At what biaxial strain in the (100) plane does the volume per atom of ScAlN2 (P4/mmm) reach 10.4 Å³, within 0.1 Å³? Calculations with PBE in Quantum ESPRESSO answer this. Only -1.5, 0, +1.5 and +3 % are open to calculation.

The first setting tried is 0 %. It yields 10.2 Å³.

So far the result is too low. We know that stretching a crystal usually gives it more volume. That points to +1.5 %, which gives 10.4 Å³. That is within the tolerance, so no further run is needed. Total: two runs.